Goal: a volume per atom of 16.830 Å³ for PtSi (Pnma), within 0.080 Å³, by choice of share of Si replaced by Ge. The runs are done with PET-OMat-S in UPET. The calculations can be set up for the following settings and no others: 0, 25, 50, 75 and 100 %.

The search begins at 75 %, with a result of 16.449 Å³. This is too low, and one run does not show which way to go. A second run at 100 % gives 16.832 Å³. This meets the target of 16.830 Å³ within the tolerance, and the search stops.